A search over biaxial strain in the (001) plane for a chosen minimum direct gap of TaNbO5 (P2/m)

The aim was to find the biaxial strain in the (001) plane at which the minimum direct gap of TaNbO5 (P2/m) reached 2.60 eV, within 0.01 eV. This was done with PBE calculations in GPAW. The calculations were restricted to the settings 0, +0.75, +1.5 and +2.25 %, and no other values were accessible.

A first run was made at 0 % and gave 2.67 eV.

At the outermost setting the value was too high. This left the settings on one side only, and of these +0.75 % was taken next. It gave 2.63 eV.

Drawing a straight line through the last two results placed the target near +1.31 %. The closest setting available was +1.5 %, and it gave 2.60 eV.

The search was complete after three runs, with 2.60 eV at +1.5 % meeting the target of 2.60 eV.